The runs below search for the shear strain between [1-100] and [11-20] that gives Zr2Hf3S10 (P-3m1) a mean nearest-neighbour distance of 2.5292 Å, allowing 0.0009 Å either way. They were done with PBE+D3(BJ) in GPAW. The settings covered by the runs are 0, +1.5, +3 and +4.5 %. No other settings can be checked with this data.

At 0 %, the first calculation gives 2.5467 Å. The first run used a setting at one end of the available range, and its value came out too high. Only settings on one side of it remain, so the next run uses +1.5 %. It gives 2.5409 Å.

A linear estimate from the last two runs gives about +4.5 %. The next run is therefore at +4.5 %, the nearest available setting, and the result is 2.5295 Å. With 2.5295 Å at +4.5 %, the target of 2.5292 Å is reached after three runs.